Among 14 crystals that contain arsenic, a crystal with an effective electron mass within 0.01 mₑ of 0.11 mₑ is sought. Each candidate is calculated in turn with PBEsol, using VASP. Values of the band gap for all candidates were available from earlier calculations and are collected below.

```
candidate,band gap (eV)
Al2AsP (Pm),1.178
Al3InSb3As (R3m),0.496
MgSiAsP (I2_12_12_1),1.083
Ga6AsN5 (P31m),0.991
AlIn4As2P3 (R3m),0.348
CsZnAs (P-6m2),0.342
Na2Mg2SbAs (Pmma),1.000
Al8Sb4As3P (R3m),0.394
AlIn4As2P3 (Cm),0.564
Al4Sb2AsP (P-42m),0.567
CdAgAsS3 (Cc),1.439
ZnSiSbAs (C2),0.296
Al2AsP (Ima2),1.131
Al7AsP6 (R3m),1.138
```

The choice is guided by earlier results for crystals that contain arsenic, in which a larger band gap mostly coincides with a larger effective electron mass.

We start with Al2AsP (Ima2), which gives 0.29 mₑ.

Above the target, the search moves to a smaller band gap and takes Al4Sb2AsP (0.567 eV). This gives 0.16 mₑ.

Joining the last two results by a straight line gives about 0.350 eV as the band gap for the target. AlIn4As2P3 (R3m), with 0.348 eV, is nearest among those left and gives 0.04 mₑ.

A straight line through the last two results puts the target at a band gap of about 0.476 eV. Of the remaining candidates, Al3InSb3As comes nearest (0.496 eV) and gives 0.14 mₑ.

A linear estimate from the last two results places the target near a band gap of 0.452 eV. The closest remaining candidate is Al8Sb4As3P, at 0.394 eV, with 0.11 mₑ.

This crystal satisfies the tolerance and is the one looked for, and the search concludes after five runs.